**Selection of a crystal from crystals of space group I-42d for a set band gap**

Among 10 crystals of space group I-42d, a crystal with a band gap of 2.9 eV, to within 0.1 eV, was sought. Candidates were calculated one after another with LDA, using VASP. Structural relaxation had been carried out separately, with PBEsol, prior to these calculations. The mean atomic mass of each candidate was already known and is listed in the following table.

```
candidate  mean atomic mass (u)
SiS2                         31
GePbP2                       85
NaPN2                        20
LiInSe2                      70
GeSnP2                       63
GeSe2                        77
AgGaS2                       60
KInSe2                       78
InCuSe2                      84
InAgSe2                      95
```

The choice of candidates was guided by earlier results for crystals of space group I-42d, in which the band gap was mostly smaller where the mean atomic mass was higher.

1. The first candidate was AgGaS2, whose band gap came out as 0.7 eV.
2. Being too low, the result led to the choice of NaPN2, a crystal with a lower mean atomic mass of 20 u, which yielded 4.6 eV.
3. A linear estimate based on the last two results gave a mean atomic mass of about 37 u. The candidate SiS2, with 31 u, was closest and resulted in 2.9 eV.

The crystal was therefore the one sought, and the search concluded.